We want to find the pressure that brings the mean nearest-neighbour distance of RbCl (rock salt) to 3.28 Å, give or take 0.01 Å, using PBE in Quantum ESPRESSO. Runs can be done at 0, 0.5, 1 and 1.5 GPa, but not at any setting in between or beyond.

At 1.5 GPa, the first result is 3.25 Å.

The value we have is too low, and we know that pressure usually brings the atoms closer together. That points us to 1 GPa. This run gives 3.28 Å. That falls close enough to 3.28 Å, and the search is done.